### Target density for Cu2SeS (P3m1): a scan over biaxial strain in the (0001) plane

The aim is to find the biaxial strain in the (0001) plane at which the density of Cu2SeS (P3m1) reaches 5.50 g/cm³, within 0.01 g/cm³. Calculations with SevenNet-0 in SevenNet answer this. Only the settings -2.25, -1.5, -0.75 and 0 % were available for the runs.

The first run, at 0 %, gives 5.36 g/cm³. The value obtained so far is too low. Since stretching a crystal usually lowers its density, the search moves to -0.75 %. This run gives 5.41 g/cm³.

The last two runs suggest, on a straight line, a setting of about -2.10 %. The closest available choice is -2.25 %, which gives 5.50 g/cm³. The result is within the tolerance. No further runs are needed.